**Screening films that contain oxygen for a given electron affinity**

The question here is which of 14 films that contain oxygen has an electron affinity of 1.972 eV, within 0.200 eV. The electron affinity was calculated with LDA in CP2K, for one candidate at a time. Before these calculations, the structures were relaxed with a different method, PBEsol. Earlier calculations give the band gap of every candidate. These values are collected in the table below.

| candidate | crystal structure | film | band gap (eV) |
|---|---|---|---|
| LaYSc2O6(010) | Cm | 5.2 Å | 2.827 |
| Zn3CdO4(11-20) | P3m1 | 8.2 Å | 0.932 |
| AlAgO2(11-20) | R-3m | 7.2 Å | 1.412 |
| ZnGeO3(11-20) | R-3 | 5.0 Å | 1.969 |
| GeO2(100) | Pbcn | 8.7 Å | 1.616 |
| Si4PN3O2(110) | – | 9 Å, P at the surface | 1.827 |
| MgPbO3(11-20) | R3c | 5.4 Å | 0.647 |
| Ag2O(111) | Pn-3m | 5.4 Å | 0.691 |
| Sc2O3(0001) | P-3m1 | 16.6 Å | 3.623 |
| SnO2(100) | rutile | 4.8 Å | 1.668 |
| ZnCdO2(11-20) | P3m1 | 6.8 Å | 0.893 |
| YCrO3(001) | Pnma | 5.2 Å | 0.437 |
| NaSc2AgO4(010) | C2/m | 8.0 Å | 2.590 |
| ZrO2(010) | P2_1/c | 5.2 Å | 2.281 |

In earlier results for films that contain oxygen, the band gap and the electron affinity mostly move in opposite directions, so that a larger band gap goes with a smaller electron affinity. We use this to pick candidates.

We started with AlAgO2(11-20), which gives 4.082 eV.

This is too high, so the next candidate should have a larger band gap. We chose NaSc2AgO4(010), with a band gap of 2.590 eV, which gives 2.561 eV.

The linear estimate based on the last two results is a band gap of about 3.046 eV. We therefore calculated LaYSc2O6(010), whose band gap of 2.827 eV is the closest among those left, and obtained 1.817 eV.

This crystal therefore meets the requirement, and no further candidates need to be calculated.